**The band gap of MoSeS (Cm) as a function of pressure**

The question for MoSeS (Cm) is which pressure puts its band gap at 0.630 eV, allowing 0.007 eV either way. We find out with PBE+D3(BJ) calculations in the unnamed plane-wave code. Only the settings 0, 0.5, 1, 1.5 and 2 GPa were available for the calculations.

We start at 0 GPa, which gives 0.687 eV. With the first run at an extreme setting and its value too high, every remaining setting lies on one side of it. Of these, we take 1 GPa next, and it gives 0.616 eV. Since the results at 0 GPa and 1 GPa bracket the target, the next run is at 0.5 GPa, in between. The result is 0.650 eV. The results for 0.5 GPa and 1 GPa, two neighbouring settings, bracket the target of 0.630 eV, but each lies outside the tolerance. The nearest is the one for 1 GPa, which gives 0.616 eV. A straight line between the two results crosses the target at about 0.79 GPa.